## Reaching a target band gap in Zr2Si2SO7 (Cm) by varying the share of Zr replaced by Sn

The question addressed by these PW91 calculations in GPAW is at which share of Zr replaced by Sn the band gap of Zr2Si2SO7 (Cm) equals 2.822 eV, within a tolerance of 0.090 eV. The geometries of the crystals come from an earlier relaxation with r2SCAN. Runs can be performed at 0, 25, 50, 75 and 100 %, and at no settings in between.

The first run, at 100 %, gives 1.007 eV. The opening run sat at one end of the available settings, and the value it produced was too low. The remaining candidates all lie on one side, so 75 % comes next. Its result is 1.363 eV. The last step brought the value closer but not far enough, so 50 % is tried next, with a result of 1.821 eV. The result moved toward the target without reaching it, and we continue to 0 %, which yields 2.831 eV. The result lies within the tolerance, and the search is complete after four runs. By interpolation between the results, a value of exactly 2.822 eV corresponds to about 0.4 %.